For BN (P6_3/mmc), we search for the strain along [1-100] under uniaxial stress that gives a band gap of 3.09 eV within 0.01 eV. The runs use vdW-DF-cx in SIESTA. Calculations are available only at -1, 0, +1 and +2 %.

A first run at 0 % yields 3.17 eV. This is too high. One run does not show which way to go. A second run at +1 % gives 3.13 eV. A linear estimate from the last two runs gives about +2.0 %. We run at +2 %, the closest setting, and obtain 3.08 eV. It matches the target of 3.09 eV within the tolerance. No further runs are needed.